# Step by step: matching a target electron affinity among films with (11-20) faces

We have 11 films with (11-20) faces, and we want to find one with an electron affinity of 4.061 eV, within 0.200 eV. The electron affinity is calculated with LDA in VASP, one candidate at a time. Before we begin, it helps to look at the band gap of each candidate. The values come from earlier calculations and are shown below.

| candidate | crystal structure | film | band gap (eV) |
|---|---|---|---|
| Al2In3AsP4(11-20) | R3m | 6.1 Å | 0.534 |
| Sr2CaF6(11-20) | P-3m1 | 5.9 Å | 5.496 |
| AlInAsP(11-20) | R3m | 8.1 Å | 1.215 |
| Mg4Se3S(11-20) | R3m | 8.2 Å | 2.818 |
| Al5SbAs3P(11-20) | R3m | 8.1 Å | 0.865 |
| Ga3As2N(11-20) | P3m1 | 5.6 Å | 0.581 |
| GaInTe2(11-20) | R-3m | 4.2 Å | 0.380 |
| ZnCdSe2(11-20) | R3m | 8.1 Å | 1.541 |
| Ga2AsP(11-20) | R3m | 9.7 Å | 0.687 |
| Na2YSbF8(11-20) | – | 8 Å, Sb at the surface | 4.686 |
| RbLiO(11-20) | P6_3/mmc | 3.4 Å | 0.956 |

Among films with (11-20) faces, a larger band gap mostly goes together with a smaller electron affinity, as earlier results show. This gives us a useful hint for choosing the next candidate. We start with Al5SbAs3P(11-20), whose electron affinity comes out as 4.506 eV. To bring the value down, a crystal with a larger band gap is needed. ZnCdSe2(11-20), with a band gap of 1.541 eV, gives 4.333 eV. Joining the last two results with a straight line points to a band gap near 2.604 eV. We choose Mg4Se3S(11-20), whose band gap of 2.818 eV is closest, and get 3.664 eV. Here the search stops without a result. If we follow the rule that guided it and look at the values gathered so far, the band gap we are after should be between 1.541 eV and 2.818 eV. No untried candidate sits inside those bounds. Of all the crystals we computed in three runs, ZnCdSe2(11-20) came closest, with a value of 4.333 eV.